Target: a density of 7.965 g/cm³ (tolerance 0.008 g/cm³) for ZrHfO4 (P-4m2), adjusted through the strain along [110] under uniaxial stress. Method: PBE, GPAW. Calculations are available only at 0, +1, +2 and +3 %.

A first run was made at 0 %. It gives 8.113 g/cm³.

The value obtained so far is too high, and stretching a crystal usually lowers its density. The search therefore moved to +1 %, where the result is 8.066 g/cm³.

A linear estimate based on the last two runs gives about +3.1 %. Of the available settings, +3 % is closest. It yields 7.960 g/cm³.

This value lies within the tolerance of the target, and the search stops here.

Table of all runs, in order of execution:

| strain (%) | density (g/cm³) |
|---|---|
| 0 | 8.113 |
| 1 | 8.066 |
| 3 | 7.960 |